The question is at what biaxial strain in the (0001) plane the mean nearest-neighbour distance of K5CuSb2 (R-3m) equals 3.1437 Å, give or take 0.0050 Å. Each run is a PET-OMat-S calculation in UPET. The available settings are -2.4, -1.2, 0, +1.2 and +2.4 %, and no others.

The first run, at 0 %, gives 3.1942 Å.

We are too high at the moment. Since stretching a crystal usually moves its atoms apart, −1.2 % is the sensible next step. It comes out at 3.1702 Å.

A linear estimate from the last two points puts the target near −2.5 %. We run the closest available setting, −2.4 %, and get 3.1460 Å.

Good enough. The search is finished.